The question is which strain along [1-100] under uniaxial stress brings the transverse strain of Bi4Te3S3 (R3m) to -0.46 %, within 0.07 %. Each run uses PBE+D3(BJ) in VASP. The search is limited to runs at -2, -1, +1 and +2 %.

A first calculation at -1 % yields 0.34 %. The current value is too high. As a crystal that is stretched in one direction usually shrinks across it, the search steps to +1 % and obtains -0.33 %. Going further in the same direction, to +2 %, gives -0.67 %. No setting meets the target of -0.46 %. It lies between the results of the neighbouring settings +1 % and +2 %, but neither is within tolerance. The closest is +1 %, at -0.33 %. A straight line between the two results reaches the target at about +1.4 %.

Every run described, listed in order:

\begin{tabular}{lr}
\hline
strain (\%) & transverse strain (\%) \\
\hline
-1 & 0.34 \\
1 & -0.33 \\
2 & -0.67 \\
\hline
\end{tabular}